To find which of 14 films that contain oxygen reaches an ionisation energy of 7.374 eV within 0.200 eV, calculations with PBE+D3(BJ) in CP2K 2026.2 are made candidate by candidate. The table below summarises the mean nearest-neighbour distance of the candidates, known from earlier calculations.

\begin{tabular}{lrrr}
\hline
candidate & crystal structure & film & mean nearest-neighbour distance (Å) \\
\hline
AlInO3(100) & C2/m & 12.8 Å & 1.8545 \\
LiGaO2(110) & P4/mmm & 4.2 Å & 1.9779 \\
MgO(001) & rock salt & 4.2 Å & 2.1248 \\
ZnO(10-10) & wurtzite & 5.6 Å & 1.8986 \\
SnO2(100) & rutile & 9.7 Å & 2.0651 \\
NaLaO2(11-20) & R-3m & 5.4 Å & 2.3427 \\
AlGaO3(0001) & R-3 & 8.8 Å & 1.8700 \\
CeO2(111) & fluorite & 9.5 Å & 2.3473 \\
LaBiSe2O(101) & P4/nmm & 7.9 Å & 2.5497 \\
GeSnO4(100) & P-42\_1m & 9.2 Å & 1.9197 \\
Zn3SO2(100) & Imm2 & 3.5 Å & 1.9588 \\
SrCuO2(001) & Cmcm & 3.9 Å & 2.0019 \\
In2O3(0001) & R-3c & 9.8 Å & 2.1074 \\
In2Si2O7(110) & C2/m & 5.1 Å & 1.7341 \\
\hline
\end{tabular}

For films that contain oxygen, earlier results indicate that the ionisation energy is mostly lower where the mean nearest-neighbour distance is larger. The search uses this as a guide. To begin with, Zn3SO2(100) is calculated and yields 6.229 eV. Too low a result calls for a smaller mean nearest-neighbour distance, and AlInO3(100), with 1.8545 Å, gives 6.785 eV. Linear estimation from the last two results suggests a mean nearest-neighbour distance of about 1.7440 Å. Nearest among those left is In2Si2O7(110), with 1.7341 Å, which gives 7.381 eV. Since this is within the tolerance of the target value, this crystal is the one that was looked for, found after three runs.